Which of 10 crystals that contain lanthanum has an effective hole mass of 0.59 mₑ, within 0.03 mₑ? The effective hole mass is calculated with PBE in CP2K, one candidate at a time. All structures entered the calculations already relaxed, the relaxation having been done with PBEsol. Each candidate's minimum direct gap is known from earlier work of this kind and is shown in the following table.

| candidate | structure | minimum direct gap (eV) |
|---|---|---|
| LaScS3 | Pnma | 1.73 |
| LaYScAlO6 | I-4 | 3.50 |
| La3Ti2N3O4 | I-4m2 | 0.98 |
| LaTaS2O2 | R-3m | 0.60 |
| La2ScAlO6 | R-3 | 4.66 |
| La2ZnSnO6 | P4/mmm | 2.51 |
| LaYSc2O6 | Fm-3m | 2.49 |
| LaY5Ta2O14 | C2/m | 3.65 |
| LaScZnO4 | I4mm | 1.49 |
| KLaZr2O6 | I-42m | 3.67 |

Previous results for crystals that contain lanthanum reveal that the minimum direct gap and the effective hole mass tend to rise together, those with a larger minimum direct gap mostly having a larger effective hole mass. This helps to narrow the search.

The first candidate is LaScZnO4, whose effective hole mass comes out as 0.70 mₑ. Since the value is too high, the next candidate should have a smaller minimum direct gap. La3Ti2N3O4, with 0.98 eV, gives 0.58 mₑ. With this value close to 0.59 mₑ, the search has found its crystal after two runs.